## Tuning the band gap of Al3AsP2 (Imm2) by biaxial strain in the (001) plane

To pin down the biaxial strain in the (001) plane at which Al3AsP2 (Imm2) had a band gap of 1.12 eV, within 0.01 eV, a series of LDA runs was made in VASP. Only a fixed set of settings was available for the simulations: 0, +0.8, +1.6 and +2.4 %.

The search began at 0 %, which gave 1.31 eV. Since the first run, at one end of the settings, had landed too high, the remaining candidates all lay on one side of it. The calculation at +1.6 % followed and returned 1.20 eV.

According to a linear estimate from the last two points, the target lay at about +2.76 %. The run at +2.4 %, the nearest setting, gave 1.12 eV. With that, the target of 1.12 eV was met, and the search stopped.